Task: among 11 crystals of space group Pmmm, find one whose density is 6.4 g/cm³, within 0.3 g/cm³. Candidates are computed one after another. We use PBE in VASP 6.6.1. For every candidate, the mean atomic mass is already known. It is listed below.

| candidate | mean atomic mass (u) |
|---|---|
| Zn2Sn2TeSe3 | 91.6 |
| Zr2SiGe | 70.8 |
| Fe2Co3Pd3 | 76.0 |
| Fe2Co3Ni3 | 58.1 |
| HfSn3F10 | 51.8 |
| Fe2Co3Pt3 | 109.2 |
| LiLaMgP2 | 46.4 |
| HfTi2VO8 | 37.8 |
| FeCoNiRe | 89.9 |
| Cd3SbN | 94.6 |
| Zr5Nb | 91.5 |

We limit the rule to crystals of space group Pmmm. For these, earlier results show that a higher mean atomic mass mostly means a higher density. The next candidate is chosen accordingly.

The search begins with LiLaMgP2. It gives 4.0 g/cm³.

Too low. The next candidate needs a higher mean atomic mass. We take Fe2Co3Ni3, at 58.1 u. The result is 8.7 g/cm³.

The linear estimate from the last two results is a mean atomic mass of about 52.4 u. The closest remaining candidate is HfSn3F10, with 51.8 u. Its result is 6.1 g/cm³.

This matches the target of 6.4 g/cm³. The crystal sought is found after three runs.